Runs with AM05 in SIESTA 5.4.2 are to find the pressure at which the minimum direct gap of AlGa2AsP2 (P3m1) is 1.63 eV, within 0.01 eV. Only 0, 2, 4 and 6 GPa are available as settings.

Start at 4 GPa, giving 1.69 eV.
Above target, direction unknown. Second run at 0 GPa: 1.48 eV.
A straight line through the last two runs reaches the target near 2.9 GPa. The nearest available setting is 2 GPa, which gives 1.63 eV.
The target of 1.63 eV is met within tolerance, so the search stops here.